The question was at which biaxial strain in the (10-10) plane AlH3 (R-3c) would have a band gap of 4.67 eV, to within 0.02 eV. Calculations with G0W0@PBE in VASP were used to answer it. Before these calculations, all structures had been relaxed with PBEsol. For this question, the available settings were -2.25, -1.5, -0.75 and 0 %, and each run used one of these values.

At 0 %, the first calculation gave 4.57 eV. Since the first run had been at the end of the available settings and its value was too low, the remaining candidates all lay on one side. Running −1.5 % next gave 4.73 eV. A linear estimate from the last two runs put the target at about −0.94 %. The closest setting available was −0.75 %, and the run there gave 4.62 eV. In the end no available setting worked. The target, 4.67 eV, was between the values from −1.5 % and −0.75 %, and both missed the tolerance. The best of these was −0.75 % at 4.62 eV. A linear fit between the two results suggested about −1.09 %.